Which of the crystals that contain barium has the wanted elastic constant C12?

Among 8 crystals that contain barium, the one with an elastic constant C12 of 13.66 GPa is to be found, to within 0.60 GPa. The candidates are calculated one at a time in UPET with PET-OMAD-S.

The mean nearest-neighbour distance of each candidate is known from earlier calculations and is listed in the following table.

```
candidate,structure,mean nearest-neighbour distance (Å)
BaCd2As2,P-3m1,2.840
BaAgTeF,P4/nmm,2.756
Ba5Br8Cl2,P4/n,3.186
BaLiSb,P6_3/mmc,3.077
BaLiBi,P6_3/mmc,3.131
BaLiAs,P6_3/mmc,2.910
BaMg2,P6_3/mmc,3.376
Ba3Sc2S6,I4/mmm,2.621
```

For crystals that contain barium, the mean nearest-neighbour distance and the elastic constant C12 have mostly moved in opposite directions in earlier results: a larger mean nearest-neighbour distance went with a lower elastic constant C12. The next candidate is chosen on this basis. The search is started with Ba3Sc2S6. Its elastic constant C12 comes out as 44.20 GPa. The result lies above the target. For this reason BaMg2 is taken next, as its mean nearest-neighbour distance is larger (3.376 Å). A value of 13.98 GPa is obtained. With this crystal the target is reached, so no further candidates need to be calculated.